### Determination of the biaxial strain in the (010) plane that yields a prescribed mean nearest-neighbour distance in ZrTi3O8 (Cmmm)

The biaxial strain in the (010) plane at which the mean nearest-neighbour distance of ZrTi3O8 (Cmmm) reaches 1.9691 Å, within 0.0020 Å, is sought here by calculations with PBE in VASP. The settings considered here are restricted to -2.4, -1.6, -0.8 and 0 %.

The search is begun at 0 %, where 1.9776 Å is found. It is known that stretching a crystal usually moves its atoms apart. With the current value too high, the calculation was therefore repeated at -1.6 %, which yielded 1.9570 Å. A linear estimate from the last two runs places the target near -0.66 %. The closest setting available is -0.8 %, and it yields 1.9684 Å. This lies within the tolerance, and the search was concluded after three runs.

The following table gathers every run reported here, in order of execution.

\begin{tabular}{lr}
\hline
strain (\%) & mean nearest-neighbour distance (Å) \\
\hline
0 & 1.9776 \\
-1.6 & 1.9570 \\
-0.8 & 1.9684 \\
\hline
\end{tabular}